The question here is which share of Ga replaced by In brings the volume per atom of AlGaAsP (R3m) to 23.1 Å³, with a tolerance of 0.1 Å³. The runs were done with PBEsol in the unnamed plane-wave code. Only the settings 0, 33.3, 66.7 and 100 % are available for runs.

Our first run is at 0 %. It yields 21.5 Å³. Starting from an extreme setting gave a value that is too low. That leaves settings on one side only, and the next run, with 33.3 %, gives 22.3 Å³. A straight line through the two latest results hits the target at about 67 %. The closest setting is 66.7 %, with a result of 23.1 Å³. This meets the target of 23.1 Å³ within the tolerance, so no further runs are needed. In total the search took three runs.